The aim is to find the biaxial strain in the (10-10) plane at which the volume per atom of AlN (wurtzite) reaches 10.42 Å³, within 0.03 Å³. Calculations with PBEsol in Quantum ESPRESSO answer this. Calculations could be carried out at -3.6, -2.4, -1.2 and 0 % and at no other settings.

A first calculation at 0 % returns 10.48 Å³.

The result so far is too high. It is known that stretching a crystal usually gives it more volume. The next run therefore uses −2.4 %. It gives 10.15 Å³.

The results at −2.4 % and 0 % bracket the target. So −1.2 %, which lies in between, is tried next. The result is 10.31 Å³.

Between −1.2 % and 0 % there is no further setting to try. The target of 10.42 Å³ falls between their results, yet neither is close enough. Of the two, 0 % comes closest with 10.48 Å³. A straight line through both results crosses the target at roughly −0.4 %.